Finding the biaxial strain in the (0001) plane that gives ZnS (wurtzite) a target minimum direct gap

Which biaxial strain in the (0001) plane gives ZnS (wurtzite) a minimum direct gap of 2.140 eV, within 0.005 eV? We address this with PBEsol calculations in GPAW 26.7.0. Calculations are available only at 0, +0.75, +1.5 and +2.25 %.

We start at 0 %. This gives 2.155 eV. A value that is too high results from the first, extreme setting. Only the settings on one side stay in play. +1.5 % follows and gives 2.096 eV. The values at 0 % and +1.5 % lie on either side of the target. A run at +0.75 % in between yields 2.142 eV. It matches 2.140 eV within the tolerance. The search ends after three runs. An interpolation between the runs places exactly 2.140 eV near +0.783 %.